Among 12 films with (110) faces, one with a maximum atomic spin moment of 3.27 μB, within 0.10 μB, is wanted. The calculations are done with PBE in SIESTA 5.4.2, candidate by candidate.

For each candidate we already have the density of states near the Fermi level from previous calculations:

```
candidate,crystal structure,film,DOS within 0.2 eV of the Fermi level (states/eV per atom)
MnAlCoCu(110),P4mm,8.3 Å,0.567
BeFeNi2(110),P4/mmm,3.6 Å,0.880
Fe(110),fcc,4.9 Å,0.960
Ni2PdPt(110),Pmmm,4.3 Å,1.829
CrAu4(110),I4/m,4.6 Å,0.463
Ti2AlGa(110),–,"8 Å, Ga at the surface",0.986
Co2Cu(110),I4/mmm,7.2 Å,0.985
Fe3Ni5Cu2(110),–,"9 Å, Cu at the surface",0.834
Ti2AlHg(110),–,"8 Å, Hg at the surface",1.137
Fe2PdPt(110),P4/mmm,3.8 Å,1.033
Fe3Si(110),Fm-3m,7.9 Å,0.912
NiAu(110),P4/mmm,6.3 Å,1.461
```

For films with (110) faces, a higher density of states near the Fermi level has mostly gone together with a smaller maximum atomic spin moment in earlier results, and this helps us decide which candidate to try. A first calculation for CrAu4(110) gives 3.99 μB. Since the result is above the target, we look for a higher density of states near the Fermi level. MnAlCoCu(110), at 0.567 states/eV per atom, gives 3.86 μB. The linear estimate from the last two results is a density of states near the Fermi level of about 1.039 states/eV per atom. The closest remaining candidate is Fe2PdPt(110), with 1.033 states/eV per atom, and it yields 3.25 μB. With a result this close to 3.27 μB, this crystal is the answer, found after three runs.